The aim is to find, among 11 crystals that contain aluminium, a crystal whose density is 4.13 g/cm³ to within 0.10 g/cm³. Candidates were calculated one after another using MACE-MPA-0 in MACE.

The table below lists the mean atomic mass of each candidate, which is already known.

| candidate | mean atomic mass (u) |
|---|---|
| Al5CoNi (Cm) | 36 |
| YAlO3 (R-3) | 33 |
| AlGaIn2As2N2 (P2) | 63 |
| MnAl2Te4 (I-42m) | 88 |
| Sc2AlBiO6 (Cm) | 42 |
| VAlMoGe3 (Cm) | 65 |
| AlAsO3 (R3m) | 30 |
| AlFeCoNi (P4mm) | 50 |
| Al8CoCu2Ru (I4/mmm) | 42 |
| Mn4AlGaB4 (Cmmm) | 36 |
| Al2Cu3Ru3 (R-3m) | 68 |

The selection is guided by earlier results for crystals that contain aluminium: in these, a higher mean atomic mass mostly goes with a higher density. The search begins with MnAl2Te4, which gives 4.54 g/cm³. To lower the result, a candidate with a lower mean atomic mass is needed. VAlMoGe3, at 65 u, gives 7.17 g/cm³. The result for VAlMoGe3 does not follow the expected trend and moves away from the target. The mean atomic mass is therefore only a partial guide, and further candidates are considered. The next candidate is AlAsO3, selected for its lower mean atomic mass of 30 u, since the previous value was too high. Its result is 4.15 g/cm³. This is the crystal that was looked for, and the search concludes after three runs.